## Share of N replaced by As as a control on the lattice parameter b of GaIn3N4 (Pm)

The task: find the share of N replaced by As at which GaIn3N4 (Pm) has a lattice parameter b of 3.4110 Å, within 0.0400 Å. We calculate with PBEsol in VASP. Runs are available at 0, 25, 50, 87.5 and 100 % and at no other setting, so the answer must be one of these.

The first run, at 25 %, gives 3.5331 Å.

That is too high, and one run does not show which way to go, so we try 87.5 %. It gives 4.1163 Å.

A linear estimate from the last two runs points to about 12 %. We run at 0 %, the closest setting we have, and get 3.4363 Å.

This is within the tolerance, so the search stops here.